Finding the share of Na replaced by Li that gives Na6CdCl8 (Fm-3m) a chosen longitudinal speed of sound

My aim was to find the share of Na replaced by Li for which the longitudinal speed of sound of Na6CdCl8 (Fm-3m) comes to 4.062 km/s with an accuracy of 0.030 km/s. I did this with PBE in GPAW. My calculations are limited to the settings 0, 66.7, 83.3 and 100 %.

The first calculation was at 0 %, and the result was 3.869 km/s. I began with the extreme setting, but the value it gave was too low. All remaining settings lay on one side of it. With 66.7 % I obtained 4.054 km/s. Since this lies within the tolerance, I took it as the final result and stopped.